The question is which of 12 crystals of space group C2/m has a formation energy equal to -0.757 eV/atom to within 0.050 eV/atom. Candidates are calculated one after another with PBE, using the unnamed plane-wave code. Table: mean nearest-neighbour distance of each candidate, taken from earlier calculations.

```
candidate   mean nearest-neighbour distance (Å)
RbYAg8                                    2.895
CsYAg8                                    2.925
Sc3GaIn2N6                                2.224
ZrTiN2                                    2.165
SiGe6                                     2.454
Nb4W2C3                                   2.162
FeNi                                      2.502
FeNi6Os                                   2.511
Al5GaP6                                   2.527
Sc2Al3GaN6                                2.087
Ca4NbBiS8                                 2.574
Fe6Co4NiPt                                2.467
```

Earlier results for crystals of space group C2/m show that those with a larger mean nearest-neighbour distance mostly have a higher formation energy. This guides the choice of candidates. For RbYAg8, the first crystal calculated, the formation energy comes out as 0.017 eV/atom. Since the value exceeds the target, the search moves to a smaller mean nearest-neighbour distance. Al5GaP6, at 2.527 Å, gives -0.313 eV/atom. Above target. Selecting a smaller mean nearest-neighbour distance: Sc3GaIn2N6, mean nearest-neighbour distance 2.224 Å, result -0.753 eV/atom. This crystal is the one sought, and the search ends.